### Setting the volume per atom of CoGe2 (Cmce) by means of the pressure

The question here is at which pressure the volume per atom of CoGe2 (Cmce) reaches 13.485 Å³, within 0.030 Å³. I answered it with LDA calculations in CP2K 2026.2. Only a fixed set of settings could be run, namely 0, 2, 4 and 8 GPa.

The first run, at 0 GPa, gave 13.660 Å³.
It is known that pressure lowers the volume per atom. Because the current value was too high, this pointed to 2 GPa as the next setting, and the run there gave 13.485 Å³.
This falls within the tolerance, and the search was complete.